Runs with PBEsol in GPAW are used to pin down the strain along [100] under uniaxial stress at which the volume per atom of GaAlAs2 (Cm) equals 23.21 Å³, to within 0.02 Å³. For reference, the available settings are -1.5, -0.75, 0, +0.75 and +1.5 %, and no others.

Starting at −0.75 %, the result is 22.90 Å³. Current result too low. Physically, stretching a crystal usually gives it more volume. That points towards +0.75 %, which returns 23.10 Å³. The last two runs, joined by a straight line, point to roughly +1.57 %. Running at +1.5 %, the nearest available, gives 23.20 Å³. That is within the tolerance of the target, so the search stops here after three runs.